# Which of the crystals of space group P3m1 has the wanted Debye temperature

This record follows a search through 15 crystals of space group P3m1 for a Debye temperature of 661.75 K, within 20.00 K. Each candidate is calculated in turn with MACE-MPA-0, using MACE.

For each candidate, the volume per atom from earlier calculations is as follows.

```
candidate,volume per atom (Å³)
Zn6TeSe3S2,23.481
NiRu2SiGe2,13.207
Cd6TeSe2S3,29.212
Co2PtRh,13.297
Ga8Sb3As3P2,25.260
TiMnSbAs,18.899
Fe2CoPd,12.930
LuYO3,13.275
VSiC2,11.061
NbAlMo,16.295
InAlN2,13.152
HfNbCN,11.584
Co3Ni4Sn4,14.586
MnSnPN,16.782
MgZn5TeS5,22.055
```

We rely on a trend seen in earlier results for crystals of space group P3m1. Those with a larger volume per atom mostly have a lower Debye temperature. First we calculate Zn6TeSe3S2, which gives 260.17 K. Since the value falls short of the target, VSiC2 was taken next because of its smaller volume per atom of 11.061 Å³. The result is 650.56 K. That matches the target of 661.75 K, so this crystal is the one sought.